The aim here is to find the volume per atom at which Sc (bcc) has a pressure of 1.8 GPa, within 0.6 GPa. The pressure was calculated with BLYP in VASP 6.6.1. Runs could be performed only at 22.215, 23.225, 24.235, 25.244, 26.254, 27.264 and 28.274 Å³.

We started at 26.254 Å³, which gives −1.9 GPa.

At this point the value is too low. It is known that a smaller volume means a higher pressure. Following this, we chose 25.244 Å³, which gives 0.0 GPa.

Fitting a straight line to the last two points gives an estimate of about 24.3 Å³. The next run is at the nearest available setting, 24.235 Å³, and gives 2.2 GPa.

This is within the tolerance of the target, and the search ends here.